### A crystal with a chosen band gap among crystals of three elements

Which of 10 crystals of three elements has a band gap of 1.110 eV, within 0.200 eV? Each candidate is calculated in turn. The calculations use HSE06 in PySCF. Relaxation of the structures was done first, with PBEsol.

The mean atomic mass of every candidate is already known. It is listed below.

| candidate | structure | mean atomic mass (u) |
|---|---|---|
| Pb2SeS | P3m1 | 131.36 |
| GaAlP2 | P3m1 | 39.66 |
| GaTlSb2 | P-4m2 | 129.41 |
| Cd3HgTe4 | Cm | 131.03 |
| ScAl2N3 | P3m1 | 23.49 |
| RbKH2 | P4/mmm | 31.65 |
| In2SbP | R3m | 95.59 |
| Li4HI3 | Pm-3m | 51.18 |
| ZnCdO2 | P3m1 | 52.45 |
| Cd4Se3S | P-4m2 | 89.83 |

Among crystals of three elements, a higher mean atomic mass mostly goes with a smaller band gap. Earlier results show this. The choice of candidate follows from it.

The search starts with Cd3HgTe4. The result is 0.832 eV.

This lies below the target. The search moves to a lower mean atomic mass. The candidate is GaTlSb2 (129.41 u), and it gives 0.000 eV.

For GaTlSb2, the value went the wrong way. The rule of thumb failed here. The mean atomic mass alone does not decide. The search continues. As the result falls short of the target, the next candidate should have a lower mean atomic mass. In2SbP, with 95.59 u, yields 0.000 eV.

The value falls short. A lower mean atomic mass should help. ZnCdO2 has 52.45 u and gives 1.079 eV.

The match is found. The search ends here, after four runs.